Search among films with (100) faces for a specified maximum atomic spin moment

Which of 11 films with (100) faces has a maximum atomic spin moment of 1.990 μB, within 0.070 μB? To answer this, candidates are calculated one after another using LDA in SIESTA. The mean nearest-neighbour distance of each candidate is known from earlier calculations and is listed below.

```
candidate        crystal structure                    film  mean nearest-neighbour distance (Å)
Ni3Pt2(100)                      –  8 Å, Pt at the surface                                2.476
Ni3PdPt(100)                     –  8 Å, Pd at the surface                                2.442
CaMnO3(100)                   Pnma                  10.6 Å                                1.902
HfFe2Ni2W(100)                   –  8 Å, Fe at the surface                                2.475
NaLiFe2As2(100)                  –  8 Å, Na at the surface                                2.411
FeNi(100)                     Pmmn                   7.5 Å                                2.357
Ni3AuPt(100)                     –  8 Å, Au at the surface                                2.462
LiFeAs(100)                      –  8 Å, Li at the surface                                2.385
LiFe2AgAs2(100)                  –  8 Å, Ag at the surface                                2.411
VO2(100)                    rutile                   4.5 Å                                1.782
LiCdFe2As2(100)                  –  8 Å, Cd at the surface                                2.432
```

Earlier results for films with (100) faces show that those with a larger mean nearest-neighbour distance mostly have a smaller maximum atomic spin moment, and this guides the choice of candidates.

HfFe2Ni2W(100) is taken first, and its maximum atomic spin moment is 1.818 μB. This is too low, so a crystal with a smaller mean nearest-neighbour distance comes next: NaLiFe2As2(100), whose mean nearest-neighbour distance is 2.411 Å. It gives 1.819 μB. The result lies below the target. The next choice, FeNi(100), has a smaller mean nearest-neighbour distance of 2.357 Å and gives 2.916 μB. The result lies above the target. The next choice, LiFeAs(100), has a larger mean nearest-neighbour distance of 2.385 Å and gives 1.972 μB. That matches the target of 1.990 μB to within tolerance, so this crystal is the one sought, found after four runs.